The question here is at which strain along [001] under uniaxial stress the minimum direct gap of Si2GeO6 (C222) reaches 4.624 eV, within 0.008 eV. I answered it with PBEsol calculations in VASP 6.6.1. Keep in mind that we can run it at 0, +1, +2 and +3 %, and at no other setting.

Starting at 0 %, the result was 4.649 eV. The first run was at one end of the available settings, and its result came out too high. That leaves only the settings on one side, so the next run used +2 %, which gives 4.563 eV. A linear estimate from the last two runs gives about +0.6 %. The next run was therefore at +1 %, the nearest available setting, with a result of 4.609 eV. So no available setting works here. The results for the neighbouring settings 0 % and +1 % bracket 4.624 eV, but both miss the tolerance. +1 % is the closer one, giving 4.609 eV. If we join the two results with a straight line, it reaches 4.624 eV at about +0.6 %.

The runs described so far are listed below in the order they were made.

```
strain (%)  minimum direct gap (eV)
0                             4.649
2                             4.563
1                             4.609
```